Which of the crystals of space group P31m that contain nitrogen has the wanted volume per atom

The aim is a volume per atom of 12.876 Å³, within 0.100 Å³, among 9 crystals of space group P31m that contain nitrogen. Each candidate gets its own PET-OMat-S+D3(BJ) calculation in UPET 0.3.1.

For guidance, the table gives the known mean atomic mass of every candidate.

| candidate | mean atomic mass (u) |
|---|---|
| Sc5AlN6 | 27.98 |
| Al2GaB3P3N3 | 24.25 |
| GaIn5N6 | 60.66 |
| AlGa9In2N12 | 43.84 |
| ScIn5N6 | 58.59 |
| AlGa5N6 | 38.30 |
| Zr2TiZn3N6 | 42.54 |
| AlGa2In3N6 | 49.58 |
| AlB5N6 | 13.76 |

Guiding the choice: in earlier results for crystals of space group P31m that contain nitrogen, those with a higher mean atomic mass mostly had a larger volume per atom. A first calculation on AlGa5N6 returns 11.320 Å³. Too low. Next is AlGa2In3N6, which has a higher mean atomic mass (49.58 u), giving 13.388 Å³. A linear estimate from the last two results places the target near a mean atomic mass of 46.79 u. The closest remaining candidate is AlGa9In2N12 (43.84 u), which gives 12.070 Å³. The search ends here with no match after three runs. Going by the results so far and the rule that guided the search, the wanted crystal should have a mean atomic mass between 43.84 u and 49.58 u, but none of the untried candidates falls in that range. The closest result was for AlGa2In3N6, at 13.388 Å³.